Among 8 films that contain zirconium, one with an ionisation energy of 7.6 eV is wanted. Results within 0.1 eV count as a match. The ionisation energy comes from PBEsol calculations in Quantum ESPRESSO, done for one candidate after another.

For each candidate, the mean nearest-neighbour distance is already known from earlier work. The table shows these values.

| candidate | crystal structure | film | mean nearest-neighbour distance (Å) |
|---|---|---|---|
| ZrGeO4(100) | Cmmm | 13.1 Å | 1.909 |
| MgZr2O5(001) | Cmcm | 10.4 Å | 1.968 |
| Ca2ZrGeB2P2(100) | – | 8 Å, Zr at the surface | 2.179 |
| ZrZnO3(11-20) | R3c | 10.6 Å | 1.966 |
| ZrO2(100) | C2/m | 6.3 Å | 1.996 |
| ZrTiPb2O6(010) | Amm2 | 4.0 Å | 1.979 |
| SrZrO3(001) | Pnma | 11.5 Å | 2.112 |
| BaSrZr2O6(100) | I-42m | 11.6 Å | 2.137 |

We use a trend to guide the search. For films that contain zirconium, earlier results link a larger mean nearest-neighbour distance to a lower ionisation energy in most cases.

The search begins with BaSrZr2O6(100). Its ionisation energy is 5.9 eV.

This result is too low. So the next candidate should have a smaller mean nearest-neighbour distance. I chose ZrO2(100), with a mean nearest-neighbour distance of 1.996 Å. It gives 7.6 eV.

The target of 7.6 eV is met within the tolerance. The search over crystals took two runs.